# Search for a target formation energy among crystals that contain titanium

The formation energy of 13 crystals that contain titanium is calculated one candidate at a time, with PBE+D3(BJ) in VASP, until one comes within 0.0400 eV/atom of -1.4333 eV/atom.

Known values of the mean atomic mass for all candidates are given in the table.

| candidate | mean atomic mass (u) |
|---|---|
| TiWSeS3 (P3m1) | 67.8 |
| TiTaW2Se8 (Pmm2) | 102.4 |
| Ti3WMo2Se12 (P-62m) | 81.5 |
| TiSn2Se6 (P-3m1) | 84.3 |
| TiSn3Se6S2 (P3m1) | 78.5 |
| Hf2TiS6 (C2/m) | 66.4 |
| TiSnSe3S (Pm) | 72.6 |
| Hf2TiSe2S4 (P-3m1) | 76.8 |
| TiTaS4 (P-6m2) | 59.5 |
| HfTiAs2Br2 (Pm) | 89.3 |
| ZrTi2SeS5 (P3m1) | 47.4 |
| Ti2BrN2F (Pmm2) | 37.1 |
| TiVSe2S2 (P3m1) | 53.5 |

Among crystals that contain titanium, earlier calculations indicate that those with a higher mean atomic mass generally also have a higher formation energy, and the selection was made on this basis.

The first calculation, for TiSn3Se6S2, yields a formation energy of -0.5711 eV/atom. Since the result is too high, Ti2BrN2F is chosen next for its lower mean atomic mass of 37.1 u. Its calculated value is -1.8422 eV/atom. From the last two results, a linear estimate gives a mean atomic mass of roughly 50.4 u. The nearest remaining candidate, ZrTi2SeS5, has 47.4 u and gives -1.4244 eV/atom. This crystal is therefore the one sought.